Among 10 crystals that contain arsenic, we seek one with a band gap of 1.31 eV to within 0.07 eV, calculating the band gap with HSE06+D4 in the unnamed code for one candidate at a time. The geometries used here were obtained from earlier relaxations with r2SCAN. Each candidate is listed below together with its mean atomic mass, which is known beforehand.

```
candidate   structure  mean atomic mass (u)
Ga2AsN             Cm                  57.1
AlGa3Sb3As         Cm                  84.5
Ga6As5N          P31m                  67.2
In3As2P          Pmm2                  87.5
Al2Ga2AsP3       Fmm2                  45.2
Ga2SbAs          P3m1                  84.0
As2Se3           Pnma                  77.4
Al2Ga2As3P       Fmm2                  56.1
In6SbAs3P2         Pm                  91.4
Ga3AsN2        Cmc2_1                  52.0
```

For crystals that contain arsenic, earlier data suggest that the band gap is mostly smaller where the mean atomic mass is higher, which is used to direct the search. For the first candidate, In3As2P, the calculated band gap is 0.66 eV. With the value too low, a lower mean atomic mass is sought, and As2Se3 (77.4 u) is selected. It returns 1.34 eV. The target is reproduced within the tolerance, and this crystal is accordingly selected.